This section determines the biaxial strain in the (0001) plane that gives SiGe2 (P3m1) a volume per atom of 23.03 Å³, within 0.08 Å³, from PBEsol calculations in GPAW. The available settings are limited to 0, +1.5, +3 and +4.5 %.

The first run, at +1.5 %, gives 22.47 Å³. The current value is too low. Since stretching a crystal usually gives it more volume, the next run uses +4.5 % and gives 23.53 Å³. A linear estimate from the last two runs places the target near +3.1 %. We run the closest available setting, +3 %, and obtain 22.99 Å³. The search therefore ends after three runs, since the result falls within the tolerance.